We want to find the share of Cd replaced by Mg at which the volume per atom of Cd3Cu3P4 (P-43m) comes to 19.0 Å³, to within 0.1 Å³, using SevenNet-0 calculations in SevenNet. The available settings are 0, 33.3, 66.7 and 100 %, and any answer must come from this list.

Our first calculation was done at 100 %. It gives 17.6 Å³. The first run already used the setting at the end of the range, and its value came out too low. Only settings on one side remain, so the next run used 33.3 %, which gave 18.6 Å³.

Taking a straight line through the last two runs, we expect the target near 7 %. The run at 0 %, the nearest setting available, gives 19.0 Å³. This lies close enough to the target value of 19.0 Å³, so no further runs are needed.